Searching crystals that contain hafnium for a chosen maximum zone-centre phonon frequency without LO shift

The task is to find, among 16 crystals that contain hafnium, one with a maximum zone-centre phonon frequency without LO shift of 430.39 cm⁻¹, give or take 20.00 cm⁻¹. Each candidate is calculated in turn with PET-OMat-S in UPET.

Previous work has computed the volume per atom for each candidate. The table collects these values.

```
candidate,volume per atom (Å³)
HfCrN2 (Imm2),10.5
HfVCu2O4 (P4/mmm),10.6
CaHfAu10 (P6/mmm),20.5
Na2HfCoO4 (C2/m),11.8
Hf2TiNb2C5 (I4mm),11.6
Hf3Cr3CN5 (P3m1),10.4
Zr2HfCN2 (P3m1),12.3
ZrHfAl2Pd2 (P-62m),17.8
HfTa4W2C7 (R3m),11.2
ZrHfTi2Mo8 (P3m1),17.6
HfSi5N8 (Pm),11.6
HfTi3Si3Ge (Pm),15.8
Hf3Ge3N8 (P-6),14.9
NaHf2BiO6 (I-42m),13.4
HfTiSi (R3m),19.3
ZrHfMo2Si2 (Pmc2_1),16.8
```

Among crystals that contain hafnium, a larger volume per atom usually goes with a lower maximum zone-centre phonon frequency without LO shift. The search uses this as a guide.

First up is ZrHfMo2Si2, with a result of 392.04 cm⁻¹. This is below the target. A candidate with a smaller volume per atom should help, and HfTi3Si3Ge has one, at 15.8 Å³. Its result is 428.60 cm⁻¹. This crystal is the one the search was looking for.